The task is to pick from 16 crystals that contain bromine one whose longitudinal speed of sound is 2.57 km/s, to within 0.07 km/s. I run PBEsol calculations in VASP for one candidate after another. Earlier calculations give the volume per atom of each candidate, as listed below.

| candidate | structure | volume per atom (Å³) |
|---|---|---|
| InBr | Cmcm | 30.262 |
| AgBr | zinc blende | 28.878 |
| Ag3SBr | R3 | 21.133 |
| Cs2Ge2Br3Cl3 | Cm | 31.938 |
| Cs3KBr4 | Pm-3m | 44.453 |
| CsPbBr3 | cubic perovskite | 40.468 |
| TiBr2 | fluorite | 23.075 |
| InBr | CsCl type | 29.134 |
| KBrF4 | I4/mcm | 17.632 |
| Ag4BrCl3 | Pm-3m | 20.881 |
| Cs2SnBr5Cl | I4mm | 34.455 |
| H4BrN | P-43m | 10.344 |
| Ba2LiBrO6 | Fm-3m | 12.839 |
| Cs3RbBr4 | Pm-3m | 45.262 |
| In2IBr | C2/m | 32.526 |
| Na2BrF | P4/mmm | 20.565 |

Earlier results for crystals that contain bromine show that those with a larger volume per atom mostly have a lower longitudinal speed of sound. I use this to choose the next candidate.

For TiBr2, my first candidate, I obtain 4.22 km/s. Too high. I move to a larger volume per atom and choose Cs3KBr4 (44.453 Å³), which gives 2.43 km/s. Linear estimate: a volume per atom of about 42.781 Å³. Among the remaining crystals CsPbBr3 is closest, with 40.468 Å³, and I find 2.63 km/s. This crystal meets the requirement, and the search ends.